Calculations with PBE0@PBE in GPAW 26.7.0 are used to find the pressure at which RbLuAsI (R3m) has a band gap of 3.368 eV, to within 0.020 eV. Prior to these calculations, the structures had been relaxed with PBEsol. No settings other than 0, 1, 2 and 4 GPa were considered in the runs.

A first run at 1 GPa gives 3.318 eV. With the value too low and only one run available, the direction is unknown. A second run is therefore made at 0 GPa, giving 3.408 eV. Neither 0 GPa nor 1 GPa, adjacent among the available settings, gives a result within the tolerance, although the target of 3.368 eV lies between them. The closest result, 3.408 eV, is obtained for 0 GPa. The target would be reached at about 0.4 GPa on a linear estimate.